We want a crystal with a basal-plane lattice thermal conductivity at 300 K of 21 W/(m K), give or take 2 W/(m K), from a set of 13 crystals that contain magnesium. Each candidate gets its own PET-OMAD-S+D3(BJ) calculation in UPET. For guidance, here is the known mean atomic mass of each candidate.

| candidate | structure | mean atomic mass (u) |
|---|---|---|
| MgZnHgS3 | P3m1 | 64 |
| MgGeN2 | I-42d | 31 |
| MgZnTe2 | P6_3mc | 86 |
| MgCu2SnSe4 | I-42m | 73 |
| MgCdS2 | P3m1 | 50 |
| BaMg2Sb2 | P-3m1 | 86 |
| Mg8Se5S3 | I4/mmm | 43 |
| MgZnO2 | P6_3mc | 30 |
| CaMg2Sb2 | P-3m1 | 66 |
| MgCdTe2 | P-4m2 | 98 |
| MgZrN2 | R-3m | 36 |
| Mg2Cd2TeS3 | R3m | 62 |
| MgHfN2 | R-3m | 58 |

We can use a trend seen before in crystals that contain magnesium: a higher mean atomic mass mostly comes with a lower basal-plane lattice thermal conductivity at 300 K. It points to the next candidate.

We start with MgCu2SnSe4 and get 3 W/(m K). That is below the target. A crystal with a lower mean atomic mass should help, so MgCdS2 (50 u) is next, giving 10 W/(m K). The value falls short, so we pick MgZrN2, with a lower mean atomic mass of 36 u. Its result is 22 W/(m K). At 22 W/(m K), MgZrN2 meets the target.